Search for the pressure that gives LaCu2 (P6/mmm) a target lattice parameter c

The pressure is to be found at which LaCu2 (P6/mmm) has a lattice parameter c of 3.55 Å, within 0.01 Å. Calculations are done with PBEsol in Quantum ESPRESSO. Runs can be performed at the following settings only: 0, 2.5, 5, 7.5 and 10 GPa.

The first run is made at 0 GPa. Result: 3.74 Å. The value so far is too high. Since pressure usually shortens the lattice parameters, 5 GPa was run next. It gave 3.61 Å. A straight line through the last two runs reaches the target at about 7.3 GPa. The nearest available setting, 7.5 GPa, gives 3.55 Å. The target is reached within the tolerance, and the search is stopped.

The runs are collected in the following table, in the order in which they were carried out.

\begin{tabular}{lr}
\hline
pressure (GPa) & c (Å) \\
\hline
0 & 3.74 \\
5 & 3.61 \\
7.5 & 3.55 \\
\hline
\end{tabular}